### Crystals that contain oxygen: selection by elastic constant C44

Among 12 crystals that contain oxygen, a crystal is sought whose elastic constant C44 equals 92.3 GPa, within 2.0 GPa. Each candidate is calculated in turn with SevenNet-l3i5 in SevenNet 0.13.0.

Values of the formation energy, taken from earlier calculations, are shown for every candidate in the table.

```
candidate         structure  formation energy (eV/atom)
Lu2AlGaO6                R3                      -2.973
SrNbO3     cubic perovskite                      -2.760
Cd2Ru2O7              Fd-3m                      -0.971
TiPbSeO2             P4/mmm                      -1.602
Ti3GaO6                  R3                      -2.586
SrMg2CO                P3m1                      -0.743
Zr2Hf3NO4               R3m                      -2.141
MgZnCdO3               P3m1                      -1.640
K2LiOs2O6               R-3                      -1.262
Ce2TiAlO6            P4/mmm                      -3.144
CaHf2SnO6            P4/mmm                      -2.840
LaTiAsO6               P312                      -2.538
```

Previous results show a trend within crystals that contain oxygen: a higher formation energy mostly goes with a lower elastic constant C44. The search uses this to choose. The first candidate is SrNbO3, with a calculated elastic constant C44 of 46.7 GPa. The value is below the target. Moving to a lower formation energy, the search turns to Ce2TiAlO6 (-3.144 eV/atom), which gives 93.6 GPa. In total two runs were needed to find the crystal that was looked for.